The task is to find the biaxial strain in the (001) plane at which the density of InP (zinc blende) reaches 4.85 g/cm³, within 0.01 g/cm³. We answer it with SCAN calculations in GPAW. Here the available settings are -2, -1, 0, +1 and +2 %, and results exist for no others.

We begin at 0 % and obtain 4.76 g/cm³. The result up to now is too low. It is known that stretching a crystal usually lowers its density, so the setting should be changed in that sense, and we therefore try −1 %, obtaining 4.80 g/cm³. Taking the last two runs as points on a straight line puts the target at roughly −2.2 %. Running at −2 %, as near to that as the settings allow, gives 4.85 g/cm³. The result agrees with 4.85 g/cm³ to within the tolerance, and no further runs are needed.